I search for the strain along [100] under uniaxial stress that brings the volume per atom of MnPtTe2 (Pmma) to 20.49 Å³ ± 0.02 Å³, calculating with PBEsol in VASP 6.6.1. The settings I can compute are limited to -1, 0, +1 and +2 %.

Run one, at 0 %: 20.62 Å³. The value so far is too high. Since stretching a crystal usually gives it more volume, I moved to -1 %, which gives 20.49 Å³. This meets the target within the tolerance, which ends the search after two runs.